Matching a target ionisation energy within films with (110) faces

The aim is to find, among 13 films with (110) faces, a crystal with an ionisation energy of 6.705 eV, to within 0.200 eV. Each candidate is calculated in turn with HSEsol in VASP. The crystal structures were relaxed beforehand with r2SCAN.

Earlier calculations supply the following band gaps for the candidates.

```
candidate,crystal structure,film,band gap (eV)
Ta2O5(110),C2/c,9.1 Å,4.412
Ga2GeS(110),I-42d,15.8 Å,1.518
Hf2InPt2Sb(110),I-42d,4.5 Å,0.285
ZnSnSb2(110),I-42d,8.9 Å,0.551
GaCuS2(110),I-42d,7.5 Å,2.626
BiVO4(110),I4_1/amd,10.3 Å,3.710
InAgSe2(110),I-42d,4.3 Å,2.780
PbO2(110),rutile,7.1 Å,1.319
HfSi2C3(110),Cmc2_1,9.9 Å,1.407
SiGe(110),zinc blende,"5.9 Å, H-capped",2.147
CuI(110),zinc blende,19.0 Å,2.727
CdSiBi2(110),I-42d,9.2 Å,0.434
InCuSe2(110),I-42d,4.1 Å,2.230
```

I rely on a trend from earlier results for films with (110) faces: those whose band gap is larger mostly have an ionisation energy that is higher. My first run is for Hf2InPt2Sb(110). The ionisation energy is 4.215 eV. The result is below the target. Next is InCuSe2(110), whose band gap is larger at 2.230 eV. It gives 6.023 eV. From a straight line through the two latest results, the target lies near a band gap of 2.964 eV. InAgSe2(110), with 2.780 eV, is closest and gives 6.582 eV. It matches the target of 6.705 eV, and I stop after three runs.